For 10 crystals of space group P2/m that contain molybdenum, the aim was to find one with a shear modulus of 72.0 GPa, within 4.0 GPa. The shear modulus was obtained one candidate at a time, with PET-OMat-S in UPET 0.3.1.

Listed below is the mean nearest-neighbour distance of each candidate, taken from earlier calculations.

```
candidate  mean nearest-neighbour distance (Å)
NbWMo2                                  2.7602
TaMo7                                   2.7291
ZrHf2MoN4                               2.2304
HfNb2MoN4                               2.2332
ZrW2Mo                                  2.7721
ZrNbMo2N4                               2.2049
TiNb2MoN4                               2.1948
ZrNb2MoN4                               2.2283
CrMoC2S2                                2.0591
CrMo3N4                                 2.1169
```

The candidates were chosen with the help of earlier results for crystals of space group P2/m that contain molybdenum, in which a larger mean nearest-neighbour distance mostly goes together with a lower shear modulus.

1. The search was started with ZrNbMo2N4, which gave 175.1 GPa.
2. Too high a result was obtained, and the next candidate, ZrW2Mo, was picked for its larger mean nearest-neighbour distance of 2.7721 Å. Its result is 72.2 GPa.

This lies within the tolerance, and the search was stopped after two runs, with this crystal as the result.